**Tuning the volume per atom of AlGaO3 (Cm) by strain along [001] under uniaxial stress**

We seek the strain along [001] under uniaxial stress that brings the volume per atom of AlGaO3 (Cm) to 10.147 Å³. The tolerance is 0.004 Å³. Calculations use PET-OMat-S+D3(BJ) in UPET. Calculations are available only at -0.8, 0, +0.8 and +1.6 %.

At 0 %, the result is 10.116 Å³. The current result is too low. It is known that stretching a crystal usually gives it more volume. The search therefore moves to +0.8 %, which gives 10.147 Å³. This is within the tolerance of the target, so the search stops.